### Search over biaxial strain in the (0001) plane for a target volume per atom of Al3GaSb4 (R3m)

For Al3GaSb4 (R3m), the question is which biaxial strain in the (0001) plane gives a volume per atom of 30.5 Å³ within 0.1 Å³. Each run is a PBE calculation in VASP 6.6.1. The answer is limited to the computed settings, which are -1.5, -0.75, 0, +0.75 and +1.5 %.

The first run, at 0 %, gives 30.2 Å³. The last result is too low. As stretching a crystal usually gives it more volume, the next candidate is +1.5 %, whose run gives 30.9 Å³. Drawing a straight line through the last two runs puts the target near +0.64 %. The closest available setting is +0.75 %, which gives 30.5 Å³. The result meets the target of 30.5 Å³ within the tolerance. The search is complete.